Finding the biaxial strain in the (100) plane that gives SiGeO4 (P2_12_12) a set band gap

Target: a band gap of 2.857 eV for SiGeO4 (P2_12_12), within 0.070 eV. Calculations with PBEsol in VASP search over biaxial strain in the (100) plane. Available settings for runs: -1.2, 0, +1.2 and +2.4 %, and none in between.

Run one: 0 %, with 3.333 eV.

One run cannot tell which way lowers the value. A run at +2.4 % gives 2.660 eV.

A linear estimate from the last two runs puts the target near +1.7 %. The closest setting, +1.2 %, yields 2.996 eV.

The target of 2.857 eV lies between the results for +1.2 % and +2.4 %, the two neighbouring settings, and is matched by neither within tolerance, so no setting is found. +1.2 % is closest, with 2.996 eV. A linear estimate between them gives about +1.7 %.